Calculations with LDA in SIESTA 5.4.2 are used to find which of 10 crystals of space group I-4m2 has an elastic constant C44 of 43.96 GPa to within 2.00 GPa, treating one candidate at a time. The mean nearest-neighbour distance of each candidate is known from earlier calculations and is listed below.

```
candidate   mean nearest-neighbour distance (Å)
AlIn2P3                                   2.453
MgScS2I                                   2.525
Ga3As2P                                   2.400
SiGeSn2O8                                 1.760
Cd3Te2Se                                  2.706
Al2CuAsSe2                                2.402
AlIn2Sb2P                                 2.615
Ge2Sn3C                                   2.450
Mg5TeSe4                                  2.585
YSc2InN4                                  2.222
```

For crystals of space group I-4m2, the elastic constant C44 is mostly lower where the mean nearest-neighbour distance is larger, according to earlier results. This relation informs the selection.

Beginning with Cd3Te2Se, the calculation yields an elastic constant C44 of 19.75 GPa.

Because the result lies below the target, the choice falls on a crystal with a smaller mean nearest-neighbour distance, namely MgScS2I (2.525 Å). The calculated value is 11.29 GPa.

The value for MgScS2I lies further from the target than before, although the rule of thumb suggested otherwise. Factors other than the mean nearest-neighbour distance therefore play a role. The search is continued. Since the value falls short of the target, the next candidate should have a smaller mean nearest-neighbour distance. The calculation for YSc2InN4, whose mean nearest-neighbour distance is 2.222 Å, gives 138.04 GPa.

The straight line defined by the two most recent results reaches the target at a mean nearest-neighbour distance near 2.447 Å. Accordingly, Ge2Sn3C is calculated next, its mean nearest-neighbour distance of 2.450 Å being the closest among those left. The result is 45.15 GPa.

This crystal is therefore the one sought, and the search ends here.